The workflow varies the strain along [0001] under uniaxial stress for Ti2SnC (P6_3/mmc). It stops when the calculated density is within 0.01 g/cm³ of 6.43 g/cm³. All runs use PBEsol in the unnamed code. The available settings are limited to -2, -1, 0, +1 and +2 %.

The search starts at −1 %. The result is 6.50 g/cm³. The value so far is too high. Since stretching a crystal usually lowers its density, the next setting is taken from the side this points to. That setting is 0 %. It gives 6.46 g/cm³.

The linear estimate through the two latest points is +0.8 %. Rounded to an available setting, this is +1 %. The calculation there gives 6.43 g/cm³. The result matches the target of 6.43 g/cm³ within the tolerance. No further runs are needed.